The electron affinity across films with (001) faces and the crystal closest to a target

We are looking among 14 films with (001) faces for one with an electron affinity of 3.869 eV, give or take 0.200 eV. Each candidate is calculated separately with r2SCAN in the unnamed code. Here is the band gap of each candidate, as found in earlier calculations.

| candidate | crystal structure | film | band gap (eV) |
|---|---|---|---|
| Si(001) | diamond | 16.3 Å, H-capped | 1.1 |
| Ca2VN3(001) | C2/c | 17.2 Å | 1.9 |
| PtSbAs(001) | P2_13 | 12.4 Å | 0.2 |
| GaBiO3(001) | Pcca | 9.9 Å | 2.2 |
| TaInSe2S2(001) | P2_1/c | 9.5 Å | 0.4 |
| Ba2CuP2O8(001) | C2/m | 19.8 Å | 1.3 |
| LiBr(001) | rock salt | 8.3 Å | 5.7 |
| Li2O(001) | Pnma | 14.6 Å | 3.1 |
| MgH2(001) | rutile | 4.5 Å | 3.7 |
| Ge(001) | diamond | 7.2 Å, H-capped | 1.9 |
| Ba2SrS3(001) | Immm | 13.2 Å | 2.4 |
| In2WO6(001) | P4_2/mnm | 4.8 Å | 1.6 |
| RbCl(001) | rock salt | 13.4 Å | 5.5 |
| AlSiP3(001) | Pnma | 9.1 Å | 0.5 |

Earlier results for films with (001) faces show that those with a larger band gap mostly have a smaller electron affinity. We use this to choose the next candidate.

The first calculation, for Ge(001), gives an electron affinity of 3.216 eV.

That is too low, so the next pick has a smaller band gap: Si(001), at 1.1 eV. It gives 3.894 eV.

This is the crystal we were after, found after two runs.